For PdGeO2 (R-3m) we ask which biaxial strain in the (0001) plane gives a Fermi velocity of 2.85 ×10⁵ m/s within 0.03 ×10⁵ m/s. The answer comes from a series of r2SCAN calculations carried out in VASP. Before these calculations, the structures had been relaxed with PBEsol, which is not the method used for the values here. We can only run the calculation at the following settings: -2.4, -1.2, 0, +1.2 and +2.4 %.

We begin with 0 %, which gives 2.51 ×10⁵ m/s. Since the result is too low and one run gives no direction, we add a run at -1.2 %. It gives 2.35 ×10⁵ m/s. Fitting a straight line through the last two results gives about +2.6 %. The next run is at +2.4 %, as close as we can get, and it gives 2.83 ×10⁵ m/s. With this, we are within the tolerance of the target, and no further runs are needed.

The table below lists every run described above, in the order in which it was made.

| strain (%) | mean Fermi velocity (×10⁵ m/s) |
|---|---|
| 0 | 2.51 |
| -1.2 | 2.35 |
| 2.4 | 2.83 |